We want the density of ThRu3Si2 (P6/mmm) to be 9.681 g/cm³, give or take 0.020 g/cm³. The setting we change is the biaxial strain in the (11-20) plane. Each run is an r2SCAN calculation in the unnamed plane-wave code. Keep the available settings in mind. They are 0, +1, +2 and +3 %, and nothing in between.

Our first setting is 0 %. It gives 10.002 g/cm³. With the value too high, we look to what we know: stretching a crystal usually lowers its density. This points to +1 %, which gives 9.880 g/cm³. A straight line through the last two runs reaches the target at about +2.6 %. The nearest available setting is +3 %. It gives 9.667 g/cm³. The search ends here, after three runs, since this result meets the target within the tolerance.

Here are all the runs from above, in the order in which they were done.

| strain (%) | density (g/cm³) |
|---|---|
| 0 | 10.002 |
| 1 | 9.880 |
| 3 | 9.667 |